The mean nearest-neighbour distance of MgZn2CdS4 (P3m1) depends on the biaxial strain in the (0001) plane, and the task is to find the setting at which it equals 2.374 Å within 0.001 Å. All calculations use PBEsol in the unnamed plane-wave code. It should be kept in mind that the runs are restricted to the settings -2, -1, 0, +1 and +2 %.

The first calculation, at 0 %, gives 2.362 Å. So far the value is too low. Since stretching a crystal usually moves its atoms apart, the next setting should lie on the side that corrects this, and +2 % was chosen. It gave 2.376 Å.

The target is enclosed by the runs at 0 % and +2 %. A calculation at +1 %, which lies between them, gives 2.369 Å. The search ends without a setting that meets the target of 2.374 Å. It lies between the results of +1 % and +2 %, two neighbouring settings, and neither is close enough. The nearer one is +2 %, which gives 2.376 Å. Joining the two results by a straight line, one would expect to reach the target at about +1.7 %.